Among 12 films that contain oxygen, one is sought whose ionisation energy is 7.81 eV, within 0.20 eV. Each candidate is calculated in turn, using vdW-DF-cx in VASP. These calculations start from structures relaxed with PBE.

The following table collects known values. It lists the band gap of each candidate, as found in earlier calculations.

```
candidate     crystal structure    film  band gap (eV)
ZnO(10-10)             wurtzite  11.4 Å           0.89
Cu2O(111)                 Pn-3m  12.5 Å           0.45
SiGeO4(110)              C222_1   5.1 Å           4.08
HfSnO4(101)            I4_1/amd   9.7 Å           1.90
HfTiO4(010)                  Pc   5.0 Å           3.31
YNbO4(001)                 P2/c  10.6 Å           3.43
LaYO3(11-20)               P3m1   7.6 Å           2.43
ZrO2(100)              P4_2/nmc   9.1 Å           2.86
MgTiO3(0001)                R-3  18.7 Å           2.05
SiO2(001)              P4_12_12   7.1 Å           3.50
HfO2(001)                rutile  19.4 Å           3.42
In2O3(010)                 Pbcn  11.2 Å           0.25
```

For films that contain oxygen, a larger band gap mostly goes with a higher ionisation energy. The search uses this as a guide. First, ZrO2(100) is calculated. The result is 5.19 eV. Since this is too low, SiGeO4(110) is chosen next. Its band gap, 4.08 eV, is larger. It gives 8.53 eV. A straight line through the last two results puts the target at a band gap of about 3.82 eV. Of the candidates left, SiO2(001) comes nearest, at 3.50 eV. It gives 8.20 eV. The result is too high. The next candidate is HfTiO4(010), with a smaller band gap of 3.31 eV. It gives 7.80 eV. So this crystal meets the target of 7.81 eV. The search stops.